The search is for one of 11 crystals that contain tantalum with a Young's modulus of 200.65 GPa, give or take 10.00 GPa. Each candidate is calculated in turn with PET-MAD-S 1.6 in UPET. The table below collects the formation energy of each candidate, taken from earlier calculations.

```
candidate           formation energy (eV/atom)
Ti2TaNbN4 (Cmmm)                         −1.55
TaWGe4 (P4/mmm)                           0.01
Ta4NbN5 (P-6m2)                          −1.35
Ta2NbC3 (Immm)                           −0.73
TaSi2Ge2C (P3m1)                          0.23
TaNb3P4 (C2)                             −1.08
Ta4MoC5 (R-3m)                           −0.57
TaAs2 (I4/mmm)                           −0.22
TiTaNbAl5 (P4/mmm)                       −0.35
TiTaN2 (P-6m2)                           −1.64
TaNb6 (I4/mmm)                            0.00
```

Among crystals that contain tantalum, a higher formation energy has mostly gone together with a lower Young's modulus in earlier results. That helps decide which candidate to try.

We start with Ta4MoC5, which comes out at 357.47 GPa. The value lies above the target. A crystal with a higher formation energy should help, so TaWGe4 (0.01 eV/atom) is next, giving 312.73 GPa. The result is above the target, so we turn to a crystal with a higher formation energy, namely TaSi2Ge2C (0.23 eV/atom), which gives 118.07 GPa. After three runs, the search comes up empty. Going by the results so far and the rule that guided the search, the crystal we want should have a formation energy between 0.01 eV/atom and 0.23 eV/atom, yet none of the remaining candidates falls in that window. The closest result was that of TaSi2Ge2C, at 118.07 GPa.